For ZrRu (CsCl type), the lattice parameter a depends on the pressure. The search seeks a lattice parameter a of 3.233 Å, within 0.003 Å. The calculations use GPAW with PBE. Calculations are available only at 0, 3, 6 and 12 GPa.

The first run is made at 3 GPa. The result is 3.248 Å. The last result was too high. In general, pressure usually shortens the lattice parameters. This led to 12 GPa as the next setting, with a result of 3.203 Å. A linear estimate from the last two runs puts the target near 6.0 GPa. The closest setting is 6 GPa, which gives 3.232 Å. This is within the tolerance, and the search ended.